### The minimum direct gap of crystals with the zinc-blende structure: locating a crystal with a wanted value

Among 9 crystals with the zinc-blende structure, the one with a minimum direct gap of 3.288 eV is to be found, to within 0.090 eV. The candidates are calculated one at a time in FLEUR with PW91. The crystal structures used here had been relaxed beforehand with a different method, PBE.

The mean atomic mass of each candidate is already known and is listed in the following table.

```
candidate  mean atomic mass (u)
GaP                       50.35
AlSb                      74.37
ZnSe                      72.18
AlP                       28.98
ZnTe                      96.49
RuSi                      64.58
BP                        20.89
ZnS                       48.72
CdS                       72.23
```

For crystals with the zinc-blende structure, the mean atomic mass and the minimum direct gap have mostly moved in opposite directions in earlier results: a higher mean atomic mass went with a smaller minimum direct gap. The next candidate is chosen on this basis. A value of 1.553 eV is obtained for GaP, the first candidate. The result lies below the target. For this reason BP is taken next, as its mean atomic mass is lower (20.89 u). A value of 3.425 eV is obtained. From the last two results, a straight line suggests a mean atomic mass of about 23.05 u. The candidate closest to this is AlP, with 28.98 u, and a value of 3.083 eV is found. Here a search is seen to end without a result. The guiding rule and the values obtained so far suggest that the wanted mean atomic mass lies between 20.89 u and 28.98 u. However, no remaining candidate has a mean atomic mass in this window, so no further run is made. The closest value, 3.425 eV, belongs to BP.